**Reaching a target density in Ta2NbCo9 (P-3m1) through the strain along [11-20] under uniaxial stress**

The question is at which strain along [11-20] under uniaxial stress the density of Ta2NbCo9 (P-3m1) reaches 11.16 g/cm³, within 0.01 g/cm³. I answered it with PET-OMat-S calculations in UPET 0.3.1. Runs are restricted to the following settings: -1.5, 0, +1.5 and +3 %.

The first run, at 0 %, gives 11.32 g/cm³. So far the value is too high. The next setting follows from the fact that stretching a crystal usually lowers its density, which points to +1.5 %. Its result is 11.24 g/cm³. From the last two runs, a linear estimate lands at about +3.0 %. At +3 %, the closest setting available, the result is 11.17 g/cm³. With this result inside the tolerance, the search is complete after three runs.